### The surface energy of films that contain indium and the search for a target value

The question was which of 10 films that contain indium would reach a surface energy of 1.5 J/m², to within 0.1 J/m². To answer it, the surface energy was calculated for one candidate after another with SevenNet-0+D3(BJ), using SevenNet. The table below lists the mean nearest-neighbour distance of each candidate, taken from earlier calculations.

| candidate | crystal structure | film | mean nearest-neighbour distance (Å) |
|---|---|---|---|
| InAlN2(110) | I-42d | 10.1 Å | 1.93 |
| In2O3(0001) | R-3c | 9.7 Å | 2.10 |
| GaIn2As3(010) | Cc | 19.0 Å | 2.52 |
| Al2Ga2InP5(100) | Imm2 | 7.8 Å | 2.35 |
| Al2InAs2P(010) | Cm | 4.1 Å | 2.40 |
| Ga2InAs3(010) | Imm2 | 18.3 Å | 2.48 |
| LiInF4(010) | Pbcn | 17.6 Å | 1.99 |
| Sc3InN4(100) | I4/mmm | 4.5 Å | 2.14 |
| GaInO3(0001) | R-3 | 4.7 Å | 2.01 |
| ScAlInN3(11-20) | P3m1 | 4.7 Å | 2.04 |

Earlier results showed a trend for films that contain indium: those with a larger mean nearest-neighbour distance mostly had a lower surface energy. This guided which candidate was tried.

I started with ScAlInN3(11-20), which gave 2.4 J/m². Because the result was too high, the search turned to a larger mean nearest-neighbour distance. Al2Ga2InP5(100), with a mean nearest-neighbour distance of 2.35 Å, gave 1.0 J/m². To bring the value up, a candidate with a smaller mean nearest-neighbour distance was needed. The choice was Sc3InN4(100), at 2.14 Å, and its result was 1.4 J/m². The result was within the tolerance, so this crystal was the one looked for.